## The share of Sb replaced by P that brings AlSb (zinc blende) to a chosen mean nearest-neighbour distance

This search looks for the share of Sb replaced by P that gives AlSb (zinc blende) a mean nearest-neighbour distance of 2.4685 Å, within 0.0100 Å. Each run is a calculation with PBEsol in Quantum ESPRESSO 7.5. Runs were possible at a fixed set of values, namely 0, 25, 50, 75 and 100 %.

We start at 0 %. The result is 2.6649 Å.

The first run sat at one end of the range of settings, and its result came out too high. That leaves settings on one side only. The next run, at 25 %, gives 2.5137 Å.

The change went the right way without arriving. So the next run moves on to 75 %. It returns 2.4216 Å.

Drawing a straight line through the last two results points to about 50 %. The closest setting we can use is 50 %. It gives 2.4697 Å.

It lies within the tolerance of the target. No further run is needed.

The table below lists every run described above, in the order in which it was made.

```
share replaced (%)	mean nearest-neighbour distance (Å)
0	2.6649
25	2.5137
75	2.4216
50	2.4697
```